### Biaxial strain in the (001) plane and the density of AlBN2 (P-4m2)

Target: a density of 3.507 g/cm³ ± 0.009 g/cm³ for AlBN2 (P-4m2), by adjusting the biaxial strain in the (001) plane. Calculations: r2SCAN, VASP. Only the settings -3.6, -2.4, -1.2 and 0 % are available for runs.

We start at −1.2 % and obtain 3.443 g/cm³.

Stretching a crystal usually lowers its density. With the value so far too low, the search continues at −2.4 %, which yields 3.502 g/cm³. The result lies within the tolerance, and the search ends after two runs.